Among 11 films that contain germanium, one with an ionisation energy of 9.38 eV, within 0.20 eV, was sought. Candidates were calculated one after another with HSE06@PBE in GPAW 26.7.0. The calculations used structures relaxed beforehand with PBE.

For reference, the candidates' band gaps from earlier calculations were as follows.

```
candidate            crystal structure                     film  band gap (eV)
Si3GeC2(110)                    C222_1                   13.7 Å            1.2
Si3GeO8(010)                      Cmmm                    9.1 Å            4.0
K6Au6Ge3Te4Se8(010)                  –  10 Å, Te at the surface            2.0
GeSe2(110)                       I-42d                   10.7 Å            2.3
Ge2SiN4(010)                    P2_1/m                    7.6 Å            2.1
GeSnTeSe(11-20)                    R3m                    8.5 Å            1.2
MgGeO3(100)                       C2/m                   11.6 Å            3.4
SiGe5(010)                        Imm2          6.1 Å, H-capped            1.9
MgGeP2(110)                      I-42d                    6.2 Å            1.3
ZnGeN2(010)                     Pna2_1                    9.7 Å            2.8
SiGeO4(010)                       Cmmm                    6.2 Å            4.1
```

Among films that contain germanium, a larger band gap had mostly gone with a higher ionisation energy in earlier results. The search used this as a guide, within films that contain germanium only.

The first candidate was MgGeO3(100), with a calculated ionisation energy of 8.19 eV. Since the value fell short of the target, SiGeO4(010) was chosen for its larger band gap of 4.1 eV. Its result was 9.35 eV. With this result inside the tolerance, the crystal was identified and no further candidates were examined. The search used two runs.